## Finding the biaxial strain in the (110) plane that gives NbP (I4_1md) a target density

The task is to find the biaxial strain in the (110) plane at which the density of NbP (I4_1md) reaches 6.35 g/cm³, within 0.01 g/cm³. Each run is a PET-MAD-S 1.6 calculation in UPET 0.3.1. Only the settings -1.5, -0.75, 0, +0.75 and +1.5 % are supported for runs.

At 0 %, the first run yields 6.43 g/cm³. +0.75 % is chosen next because the value is too high and stretching a crystal usually lowers its density. The calculation returns 6.36 g/cm³. The result matches the target 6.35 g/cm³ within the tolerance, so no further runs are needed.